Which of the crystals that contain hafnium meets a target formation energy

Among 9 crystals that contain hafnium, one with a formation energy of -2.994 eV/atom within 0.080 eV/atom is the goal. We compute the formation energy candidate by candidate with PBE in Quantum ESPRESSO 7.5. Each candidate's mean atomic mass is known in advance, as the following table shows.

| candidate | structure | mean atomic mass (u) |
|---|---|---|
| HfTiO4 | P2/c | 48.4 |
| HfNb5N6 | Cmmm | 60.6 |
| Hf2TaNbV8 | R3m | 86.5 |
| Hf2TaVO8 | P2/m | 59.7 |
| MgHfSi2O7 | C2 | 33.7 |
| KLiHfN2 | P-4m2 | 50.5 |
| Zr2HfCN2 | C2/c | 66.8 |
| HfSi2GeO8 | I-4m2 | 36.3 |
| ZrHf2N2 | R-3m | 95.2 |

Earlier results for crystals that contain hafnium show that those with a higher mean atomic mass mostly have a higher formation energy, and this guides the choice of the next candidate. A calculation for Hf2TaNbV8, the first candidate, yields -0.022 eV/atom. To bring the result down, the next candidate is MgHfSi2O7, whose mean atomic mass of 33.7 u is lower. It gives -3.003 eV/atom. This matches the target of -2.994 eV/atom, and the search stops after two runs.